The question is which of 12 crystals of space group Imm2 that contain oxygen has a degree of spin polarisation near the Fermi level of 92 %, within 3 %. I calculate the degree of spin polarisation near the Fermi level for one candidate at a time with PBEsol in VASP. From earlier calculations I already have the volume per atom for every candidate:

| candidate | volume per atom (Å³) |
|---|---|
| HfTiTaO6 | 10.015 |
| Zn4CuO5 | 11.736 |
| KCrBiO3 | 14.683 |
| SrRu2SnO6 | 11.833 |
| SrZrFe2O6 | 10.750 |
| KYCrO3 | 13.196 |
| SrRu2PbO6 | 12.023 |
| KLaRu2O6 | 11.885 |
| CdCu2SnO4 | 15.378 |
| ZrRuSnPbO6 | 13.181 |
| BaSrCrO3 | 15.781 |
| LaTiAl2O6 | 10.106 |

Earlier results for crystals of space group Imm2 that contain oxygen show that those with a larger volume per atom mostly have a lower degree of spin polarisation near the Fermi level. I use this to guide the choice of the next candidate. Run 1: BaSrCrO3, with a degree of spin polarisation near the Fermi level of 55 %. The value is below the target. I move to KYCrO3, whose volume per atom is smaller (13.196 Å³), and obtain 74 %. Drawing a straight line through the last two results gives a volume per atom of about 10.747 Å³ for the target. Of those left, SrZrFe2O6 is closest, at 10.750 Å³. The result is 76 %. The last value is too low. I continue with HfTiTaO6, whose volume per atom of 10.015 Å³ is smaller, and get 91 %. This crystal is the one I was looking for, so the search ends here.